# Shear strain between [100] and [001] as a means of setting the mean nearest-neighbour distance of CuPt (P4/mmm)

This section determines the shear strain between [100] and [001] at which CuPt (P4/mmm) attains a mean nearest-neighbour distance of 2.5689 Å, within 0.0007 Å, using r2SCAN calculations carried out in VASP 6.6.1. Calculations are available at 0, +0.75, +1.5 and +2.25 % and at no other settings.

Starting at 0 % gives a value of 2.5732 Å.

The first run was placed at one end of the range of settings, and its result came out too high. Only settings on one side are left to try, so the search moves to +1.5 %, which gives 2.5638 Å.

Fitting a straight line to the last two runs gives an estimate of about +0.69 % for the target. With +0.75 % as the nearest available setting, the result is 2.5686 Å.

With this result inside the tolerance, the search stops here, having taken three runs.